Which of 13 films that contain nitrogen has a band gap of 1.255 eV, within 0.090 eV? To answer this, r2SCAN+D3(BJ) calculations in the unnamed code were run for one candidate at a time.

The mean nearest-neighbour distance of each candidate was known from earlier calculations and is listed below.

| candidate | crystal structure | film | mean nearest-neighbour distance (Å) |
|---|---|---|---|
| AlGa2N3(110) | – | 10 Å, Al at the surface | 1.872 |
| CdCN2(11-20) | R-3m | 8.8 Å | 1.486 |
| Si6As2N4O3(010) | – | 8 Å, As at the surface | 1.712 |
| Si3N4(0001) | P6_3/m | 4.4 Å | 1.659 |
| Lu3InN4(010) | C2/m | 8.3 Å | 2.223 |
| NaScZn4N4(100) | P2/m | 5.8 Å | 2.048 |
| GaN(110) | – | 10 Å, Ga at the surface | 1.901 |
| Al2InAsN2(11-20) | P3m1 | 5.2 Å | 1.978 |
| MgMoN2(11-20) | P6_3/mmc | 7.2 Å | 2.002 |
| NbN(11-20) | NiAs type | 7.5 Å | 2.101 |
| MgGeN2(11-20) | P3m1 | 9.7 Å | 1.847 |
| WMoN2(10-10) | P-3m1 | 9.8 Å | 2.109 |
| Sc2VN3(10-10) | P-3m1 | 8.0 Å | 2.033 |

The search drew on earlier results for films that contain nitrogen, in which a larger mean nearest-neighbour distance mostly coincided with a smaller band gap. The search began with NbN(11-20), which gave 0.000 eV. The result lay below the target. The next candidate, MgGeN2(11-20), had a smaller mean nearest-neighbour distance (1.847 Å) and gave 1.206 eV. The match was found here, after two runs.